B2SbP (P-4m2): lattice parameter c against pressure

Calculations with PBEsol in VASP are used to find a suitable pressure for B2SbP (P-4m2). The target is a lattice parameter c of 4.876 Å. The tolerance is 0.004 Å. Calculations are restricted to the settings 0, 2, 4, 6 and 8 GPa.

Run one uses 0 GPa. It yields 4.920 Å. The value so far is too high. Since pressure usually shortens the lattice parameters, the next setting is taken from the side this points to. That setting is 2 GPa. It gives 4.896 Å.

The linear estimate through the two latest points is 3.7 GPa. Rounded to an available setting, this is 4 GPa. The calculation there gives 4.874 Å. This value lies within the tolerance. The search is complete after three runs.